# Pressure required for a target density in NaLiBrCl (R3m)

For NaLiBrCl (R3m), the pressure that gives a density of 2.901 g/cm³ within 0.007 g/cm³ is determined with optB88-vdW, using CP2K. Only the settings 0, 0.5, 1 and 1.5 GPa are available for runs.

At 0 GPa, a value of 2.803 g/cm³ is obtained in the first run. The value obtained so far is too low. Since pressure raises the density, 0.5 GPa was run next, and 2.854 g/cm³ was obtained. By linear estimate, the target should be reached at about 0.96 GPa. The next run is therefore made at 1 GPa, which gives 2.901 g/cm³. This is within the tolerance, and the search ends after three runs.